The aim is a density of 4.85 g/cm³ (tolerance 0.01 g/cm³) for Zn2TeS (R3m), to be reached by adjusting the biaxial strain in the (0001) plane. All runs are carried out with LAMMPS at the Stillinger-Weber level. No settings other than 0, +0.75, +1.5 and +2.25 % are available for runs.

The initial run is carried out at 0 % and gives 4.97 g/cm³. A value that is too high has been obtained up to this point. Given that stretching a crystal usually lowers its density, the next run is made at +1.5 %. The result is 4.89 g/cm³. On a straight line through the last two results the target lies near +2.25 %. This is approximated by +2.25 %, which gives 4.85 g/cm³. The run at +2.25 % gives 4.85 g/cm³, which satisfies the target. In all, three runs were required.